The target was a longitudinal speed of sound of 4.12 km/s, within 0.20 km/s, among 16 crystals that contain oxygen. Calculations used vdW-DF-cx in SIESTA 5.4.2, one candidate at a time. Values of mean nearest-neighbour distance for all candidates were available from earlier calculations and are tabulated below.

```
candidate    structure  mean nearest-neighbour distance (Å)
InWO4             Cmmm                                1.990
BaSrNb2O6        Fm-3m                                2.200
ZrO2          P4_2/nmc                                2.086
TiO2          I4_1/amd                                1.936
Ba2CuO2F          R-3m                                2.241
ZnO        zinc blende                                1.986
Li2BiSbO6           R3                                2.072
BaNb2PbO6        Fm-3m                                2.207
Sr3PbO           Pm-3m                                2.777
ZnO           wurtzite                                1.984
TiO2            rutile                                1.951
HfTiO4          I4_1md                                1.971
TiPbSO2         P4/mmm                                2.232
Ba3PbO           Pm-3m                                2.945
Ca3PbO           Pm-3m                                2.607
ZnO           P4_2/mnm                                1.954
```

Earlier results for crystals that contain oxygen showed that those with a larger mean nearest-neighbour distance mostly had a lower longitudinal speed of sound. This trend guided the choice of candidates.

1. First, ZrO2 was calculated. Its longitudinal speed of sound came out as 7.20 km/s.
2. Above target, so the search moved to a larger mean nearest-neighbour distance: Ca3PbO (2.607 Å) gave 4.94 km/s.
3. A linear estimate from the last two results placed the target near a mean nearest-neighbour distance of 2.796 Å. The closest candidate left was Sr3PbO, at 2.777 Å, which gave 4.09 km/s.

This was the crystal sought, and the search for 4.12 km/s ended after three runs.